### Identification of a crystal with the required elastic constant C33 among crystals of four elements

Sought is the crystal among 9 crystals of four elements with an elastic constant C33 of 78.0 GPa, within 8.0 GPa. The elastic constant C33 is calculated one candidate at a time with SevenNet-l3i5+D3(BJ) in SevenNet 0.13.0. For each candidate, the mean nearest-neighbour distance from previous calculations is shown in the table below.

| candidate | structure | mean nearest-neighbour distance (Å) |
|---|---|---|
| LuScI2O2 | P4mm | 2.51 |
| Al4GaAs4P | I-4 | 2.41 |
| SiGeSn2O8 | I-4 | 1.79 |
| ZnCd3Te2Se2 | P3m1 | 2.66 |
| La2ScAlO6 | R-3 | 2.03 |
| ZnAl2SnO6 | P-3m1 | 1.90 |
| MgCdGe2O6 | R3 | 1.94 |
| Li2TaNbO6 | P4mm | 1.95 |
| LuScAl2O6 | P-3m1 | 1.92 |

Among crystals of four elements, a larger mean nearest-neighbour distance has mostly been found together with a lower elastic constant C33 in earlier calculations, and the search is guided accordingly. Li2TaNbO6 is calculated first, giving 160.4 GPa. Since the value is too high, Al4GaAs4P is calculated next for its larger mean nearest-neighbour distance of 2.41 Å. The result is 102.8 GPa. The linear estimate based on the last two results is a mean nearest-neighbour distance of 2.61 Å. ZnCd3Te2Se2, with 2.66 Å, is the closest candidate left, and 76.4 GPa is obtained. The search among the crystals ends here, since this one fulfils the condition.